Selection from crystals that contain silicon by Drude plasma energy

The Drude plasma energy was to come to 1.8 eV, within 0.1 eV, for one of 10 crystals that contain silicon. The candidates were calculated singly with PBE in GPAW.

The candidates, with their Fermi velocity from earlier calculations, were as follows.

| candidate | mean Fermi velocity (×10⁵ m/s) |
|---|---|
| TaMoSi2 (R-3m) | 3.581 |
| NbSiC2 (P3m1) | 2.946 |
| SiGe2 (fluorite) | 11.355 |
| Ru2SiGe (Heusler) | 8.343 |
| NiSi2 (fluorite) | 6.873 |
| Ni3Si (Cu3Au type) | 1.641 |
| Pt2Si (I4/mmm) | 10.416 |
| Pd2Si (I4/mmm) | 7.143 |
| Co2Si (antifluorite) | 2.967 |
| ZrMoSi2 (R-3m) | 3.199 |

Earlier results for crystals that contain silicon showed that those with a higher Fermi velocity mostly had a higher Drude plasma energy. This guided the choice of candidates.

NbSiC2 came first and gave a Drude plasma energy of 4.0 eV.

This was too high, so a crystal with a lower Fermi velocity came next: Ni3Si, whose Fermi velocity was 1.641 ×10⁵ m/s. It gave 1.8 eV.

Its result matched 1.8 eV within the tolerance, which made it the crystal looked for.